Our aim is to find the pressure at which TaNb2N3 (Immm) has a density of 10.397 g/cm³, within 0.010 g/cm³. To this end we carry out a series of SevenNet-l3i5 calculations in SevenNet. The calculations, however, can be carried out only at 0, 1.5, 3 and 6 GPa, so any answer has to come from among these settings.

At 0 GPa, the first calculation gives a value of 10.288 g/cm³.
So far the result is too low. Physics tells us that pressure raises the density, and following that hint we move to 3 GPa, where the value comes out at 10.391 g/cm³.
That falls within the tolerance, so no further runs are needed, and the search is complete after two runs.